Runs with PBEsol in Quantum ESPRESSO 7.5 were used to locate the share of Zr replaced by V at which the lattice parameter a of ZrB2 (P6/mmm) equals 3.1511 Å to within 0.0090 Å. Only 0, 33.3, 66.7 and 100 % are available as settings for the runs.

I started at 33.3 %, which gives 3.0943 Å. Too low, and one result says nothing about the direction. The next run, at 100 %, gives 2.9823 Å. This step took the value away from the target, so the next setting is 0 %, in the other direction. It gives 3.1544 Å. With this result inside the tolerance, the search is complete after three runs. An interpolation between the runs puts the exact value of 3.1511 Å at roughly 1.8 %.